Calculations with SevenNet-l3i5 in SevenNet determine which share of F replaced by Cl brings the volume per atom of AlF3 (ReO3 type) to 12.252 Å³, within 0.600 Å³. Only the settings 0, 16.7, 50, 83.3 and 100 % are accessible to the calculations.

The search starts at 50 %, which gives 17.589 Å³.

Above target. To find the direction, the next run is made at 0 %, which gives 11.995 Å³.

The result matches 12.252 Å³ within the tolerance. The search ends here.

Interpolated between the calculated points, exactly 12.252 Å³ lies at about 2.3 %.